For Ti2TeS3 (P3m1), we look for the biaxial strain in the (0001) plane at which the mean nearest-neighbour distance comes to 2.474 Å, allowing 0.001 Å either way. We use PBE+D3(BJ) in VASP for each calculation. The available settings are -2, -1, 0, +1 and +2 %, and runs can only be done at these values.

At 0 %, the first calculation gives 2.481 Å. So far the value is too high. Here some physics helps: stretching a crystal usually moves its atoms apart. Following that, we try -1 % and get 2.474 Å. Good, that lies within the tolerance of the target value. The search ends here.